# Biaxial strain in the (10-10) plane and the volume per atom of VMoCl6 (P-31m)

We seek the biaxial strain in the (10-10) plane at which VMoCl6 (P-31m) has a volume per atom of 23.81 Å³, within 0.07 Å³. The answer comes from rVV10 calculations in the unnamed code. We can compute results at -2, -1, 0, +1 and +2 %, and at no other setting.

The search begins at 0 %, with a result of 23.58 Å³.

A value that is too low calls for a change of setting. Since stretching a crystal usually gives it more volume, the change went toward +2 %. This gave 24.32 Å³.

A straight line through the last two runs reaches the target at about +0.6 %. The nearest available setting is +1 %. It gives 23.94 Å³.

Between the neighbouring settings 0 % and +1 %, the result passes the target of 23.81 Å³. Neither result is within the tolerance. The closest value is 23.94 Å³, from +1 %. A straight line between the two points meets the target at about +0.6 %.